The question here was which of the 12 crystals that contain rhodium reaches a mean nearest-neighbour distance of 2.427 Å to within 0.006 Å. I used PET-OMat-S in UPET and calculated the candidates one after the other. For every candidate the mean atomic mass was known beforehand, as shown in the table.

\begin{tabular}{lrr}
\hline
candidate & structure & mean atomic mass (u) \\
\hline
Ti3Co4Rh & R-3m & 60.28 \\
Al4Ni3Rh & P4/mmm & 48.36 \\
LaYAl4Rh6 & P6/mmm & 79.43 \\
Ta2Cu5Rh & Amm2 & 97.82 \\
V2CrRh5 & Cm & 83.55 \\
CoCu2Pt2Rh & Pmm2 & 113.18 \\
Li2ScTiRh4 & R-3m & 64.79 \\
Co3Rh2Ir & Cm & 95.81 \\
Al3Rh2Ir & C2/m & 79.83 \\
TaRh6W & P4/mmm & 122.78 \\
RhSb3 & Im-3 & 117.05 \\
Co3Rh & R-3m & 69.93 \\
\hline
\end{tabular}

For crystals that contain rhodium, earlier results suggest that the mean nearest-neighbour distance is mostly larger when the mean atomic mass is higher. I used this rule to pick candidates.

I started with CoCu2Pt2Rh, which gave 2.605 Å. Since the result was above the target, I moved to a lower mean atomic mass and tried Ti3Co4Rh (60.28 u), which gave 2.423 Å. I took this crystal as the answer, having made two runs.